The share of Ge replaced by Pb at which the lattice parameter c of Ge3SnTeSe3 (Pm) reaches 11.6608 Å, within 0.0300 Å, was sought by calculations at the rVV10 level with the unnamed plane-wave code. Only the settings 0, 16.7, 50 and 83.3 % can be used for the runs.

The first run, at 0 %, gave 11.5823 Å.
A value below the target was obtained in the first run, which used a setting at one end of the range. The search is therefore continued on the one remaining side, with 50 %. The result is 11.8339 Å.
A straight line through the last two runs reaches the target at about 16 %. The nearest available setting, 16.7 %, was used next and gave 11.6615 Å.
This lies within the tolerance, and the search is ended.